Finding the biaxial strain in the (0001) plane that gives Si3Ge2 (R3m) the wanted in-plane stress

What we want is the biaxial strain in the (0001) plane at which Si3Ge2 (R3m) has an in-plane stress of −3.8 GPa, give or take 0.5 GPa. To find it, we run MACE-MPA-0 calculations in MACE. Here the choice is fixed in advance: a run is possible at -2.4, -1.2, +1.2 and +2.4 % and at no other setting.

First we try −1.2 %, which gives −2.3 GPa. So far the result is too high. We know that more stretching needs more tensile stress. That points us to −2.4 %, which comes out at −4.8 GPa. No available setting works. The target of −3.8 GPa lies between the results for −2.4 % and −1.2 %, two neighbouring settings, yet both miss the tolerance. Of the two, −2.4 % is closest with −4.8 GPa. Drawing a line between them, we would hit the target near −1.9 %.